Among 11 crystals with the rock-salt structure, one is sought whose entropy at 298 K lies within 1 J/(K·mol of atoms) of 15 J/(K·mol of atoms). Candidates are calculated one after the other, using PET-OMAD-S in UPET. Earlier calculations provide these values of the volume per atom:

\begin{tabular}{lr}
\hline
candidate & volume per atom (Å³) \\
\hline
CdO & 12.958 \\
RbCl & 35.014 \\
ZrN & 11.778 \\
LiI & 25.652 \\
HfN & 11.368 \\
KF & 18.706 \\
RbF & 22.096 \\
TiN & 9.280 \\
TiB & 11.312 \\
GaN & 9.410 \\
BaSe & 35.311 \\
\hline
\end{tabular}

Among crystals with the rock-salt structure, those with a larger volume per atom mostly have a higher entropy at 298 K. The search uses this as a guide.

The first candidate is HfN. Its entropy at 298 K comes out at 22 J/(K·mol of atoms). Too high. TiN is chosen next for its smaller volume per atom of 9.280 Å³. The result is 15 J/(K·mol of atoms). That is close enough to 15 J/(K·mol of atoms). This crystal is the one looked for.